Using the unnamed code with r2SCAN, we looked for the biaxial strain in the (0001) plane at which Al2GaAs3 (P3m1) attains a volume per atom of 23.358 Å³, accepting results within 0.030 Å³. Runs are available at 0, +0.5, +1 and +1.5 % and at no other settings.

Our first calculation was done at 0 %. It yields 22.842 Å³. The value so far is too low. Since stretching a crystal usually gives it more volume, the next run moved to +0.5 %, which gave 23.018 Å³. From a straight line through the last pair of results, the target should be reached near +1.47 %. The nearest setting available to us is +1.5 %, and it yields 23.374 Å³. This meets the target of 23.358 Å³ within the tolerance, which concludes the search.